# Data on YMg3Si2 (P6/mmm): pressure and the resulting lattice parameter c

Runs with PBEsol in GPAW are used to find the pressure at which YMg3Si2 (P6/mmm) has a lattice parameter c of 4.270 Å, to within 0.001 Å. Calculations are available only at the following settings: 0, 0.5, 1 and 1.5 GPa.

A first calculation at 0 GPa gives 4.282 Å. As the result to date is too high, and because pressure usually shortens the lattice parameters, the search moves to 0.5 GPa. This gives 4.276 Å. The last two runs, joined by a straight line, point to about 1.00 GPa. The nearest setting that can be used is 1 GPa, giving 4.270 Å. The result agrees with the target of 4.270 Å within the tolerance, so the search stops here.

The following table gives each of these runs in turn, in the order in which they were carried out.

| pressure (GPa) | c (Å) |
|---|---|
| 0 | 4.282 |
| 0.5 | 4.276 |
| 1 | 4.270 |